Calculations with LDA in CP2K were run to find the biaxial strain in the (0001) plane that brought the mean nearest-neighbour distance of Al3AsPN (P3m1) to 2.1382 Å within 0.0010 Å. No runs could be made outside the settings -1, 0, +1 and +2 %.

Run one was done at 0 % and gave 2.1302 Å.

It was known that stretching a crystal usually moves its atoms apart. As the current value was too low, the search moved to +1 %, which gave 2.1384 Å.

The result met the target of 2.1382 Å within the tolerance, so no further runs were made.

The runs, interpolated, gave about +0.98 % as the setting for exactly 2.1382 Å.